The question for Si3GeO8 (P3) is at which biaxial strain in the (10-10) plane its volume per atom reaches 17.17 Å³, within 0.04 Å³. We answer it with PET-OMat-S calculations in UPET. The available settings are -1, 0, +1 and +2 %, and any answer must come from this list.

At 0 %, the starting point, the result is 16.63 Å³.

Our current value was too low. Physics helps here: stretching a crystal usually gives it more volume. That fixes the side of the next setting, +1 %, and the run there gave 16.87 Å³.

Taking a straight line through the last two runs, we expect the target near +2.2 %. The run at +2 %, the nearest setting available, gives 17.18 Å³.

That result falls inside the tolerance, and the search ends after three runs.